At which pressure does the mean nearest-neighbour distance of ZrAl3 (I4/mmm) come to 2.7325 Å, within 0.0050 Å? Calculations with PET-OMat-S in UPET 0.3.1 are used to answer this. The available settings were limited to 0, 5, 10 and 15 GPa.

With the setting at 0 GPa, the first result is 2.8408 Å. So far the result is too high, and because pressure usually brings the atoms closer together, the search moves to 5 GPa. There the calculation gives 2.7965 Å. A straight line through the last two runs reaches the target at about 12.2 GPa. The nearest available setting is 10 GPa, which gives 2.7621 Å. According to a straight line through the two latest runs, the target should be met near 14.3 GPa. The nearest setting, 15 GPa, gives 2.7318 Å. Here the target of 2.7325 Å is met within the tolerance, after four runs in total.